Tuning the mean nearest-neighbour distance of AlAg (R-3m) through the strain along [1-100] under uniaxial stress

We searched for the strain along [1-100] under uniaxial stress that gave AlAg (R-3m) a mean nearest-neighbour distance of 2.728 Å, within 0.003 Å. The calculations used PBEsol in VASP 6.6.1. Runs were possible only at -3, -2, -1 and 0 %.

A first run at 0 % came out at 2.769 Å. Stretching a crystal usually moves its atoms apart. The value so far was too high, so this fixed the side to search. We ran −1 % and obtained 2.752 Å. We drew a straight line through the last two results. It hit the target near −2.4 %. We ran the closest setting, −2 %, and got 2.736 Å. The last step went the right way but not far enough. The next run was at −3 %. It gave 2.723 Å. Results for the neighbouring settings −3 % and −2 % bracketed the target of 2.728 Å. Neither was close enough. The best was −3 %, with 2.723 Å. A straight line between the two results hit the target at about −2.6 %. No setting was found.